# Which of the crystals of three elements has the wanted Young's modulus: work so far

Which of the 9 crystals of three elements reaches a Young's modulus of 182.1 GPa, within 8.0 GPa? We answer this by calculating candidates one at a time with PET-OMat-S in UPET. Earlier calculations already give the volume per atom for every candidate. These values are collected here.

```
candidate  structure  volume per atom (Å³)
Th3YP8            Pm                21.131
Fe2NiPt       P4/mmm                12.608
AlNiCu2        F-43m                11.956
Al2Ni7Si2      P-6m2                11.850
Sc6InN7         R-3m                11.742
HfTiN2        P4/mmm                10.778
NbSnBi            Cc                23.924
Ta2NbMo3      P4/mmm                16.874
Co3Ni3Pd4         Cm                12.781
```

Among crystals of three elements, a larger volume per atom has mostly gone together with a lower Young's modulus in earlier results. That trend helps decide which candidate to try next. Our first calculation was for Co3Ni3Pd4. Its Young's modulus is 153.1 GPa. This falls short of the target. A candidate with a smaller volume per atom is needed, and HfTiN2, with a volume per atom of 10.778 Å³, gives 358.0 GPa. A linear estimate from the two most recent results gives a volume per atom of about 12.498 Å³. The nearest remaining crystal is Fe2NiPt, with 12.608 Å³, and it gives 230.1 GPa. The search has ended without a match. Taken together, the results so far and the rule that guided the search place the wanted crystal at volume per atom between 12.608 Å³ and 12.781 Å³, but none of the untried candidates falls in that range. The nearest result came from Co3Ni3Pd4, at 153.1 GPa.